The task is to find the pressure that gives CsPbI3 (cubic perovskite) a volume per atom of 43.8 Å³. The result may differ from the target by 0.7 Å³. Each run uses LDA in CP2K. Calculations are available only at 0, 2, 4 and 6 GPa.

The first setting tried is 0 GPa. The calculation gives 46.0 Å³. The current value is too high. From physics, pressure lowers the volume per atom. The search therefore moves to 4 GPa. This run gives 40.0 Å³. Drawing a straight line through the last two results gives about 1.5 GPa for the target. The nearest setting available is 2 GPa. It yields 42.4 Å³. The search ends without a match. The target 43.8 Å³ falls between the results of the neighbouring settings 0 GPa and 2 GPa. Neither lies within the tolerance. The best of the two is 2 GPa, at 42.4 Å³. Interpolating linearly, the target would be reached near 1.2 GPa.